Finding the biaxial strain in the (001) plane at which BAs (zinc blende) reaches a chosen minimum direct gap

The aim here is to find the biaxial strain in the (001) plane at which the minimum direct gap of BAs (zinc blende) reaches 2.756 eV, within 0.030 eV. This is done with calculations using LDA (VWN) in FLEUR. A separate method, PBEsol, was used to relax the crystal structures before these calculations were made. Calculations can only be carried out at the following settings: 0, +1, +2 and +3 %.

The search starts at 0 %, where the result is 3.252 eV.

Since the first result was too high and it came from the setting at the very end of the range, the search had to move in the only direction left. This led to +1 %, which gave 3.075 eV.

From the last two runs, a straight line would reach the target near +2.8 %. Since the nearest available setting is +3 %, the next run uses it and gives 2.745 eV.

Since this lies within the tolerance, no further runs are needed.